Our goal is a crystal with an effective electron mass of 0.43 mₑ, allowing 0.03 mₑ either way. There are 10 crystals of four elements to choose from, and each calculation, done with PBE in CP2K 2026.2, covers one of them. From earlier calculations we already know the band gap of every candidate:

```
candidate          band gap (eV)
Ga2B3P2N3 (Cm)              1.16
HfZn2SnO6 (R3)              2.48
MgPbC2N4 (C2/m)             0.98
Y2SiGeO7 (Pm)               4.19
K6TaNbS16 (C2)              0.66
SrZr3Pb2O9 (Amm2)           3.12
Cd2GeSnO6 (R3)              0.50
Lu2ScAlO6 (P-6m2)           2.83
AlInBN3 (P3m1)              0.84
Zn3Hg2SeS4 (Imm2)           0.37
```

To choose the next candidate, we use a trend from earlier results for crystals of four elements: where the band gap is larger, the effective electron mass is mostly larger too.

Starting with AlInBN3, we get 0.26 mₑ.

Since the result is too low, Ga2B3P2N3 comes next. Its band gap of 1.16 eV is larger. The calculation gives 0.40 mₑ.

The result is close enough, so the search can stop here with this crystal.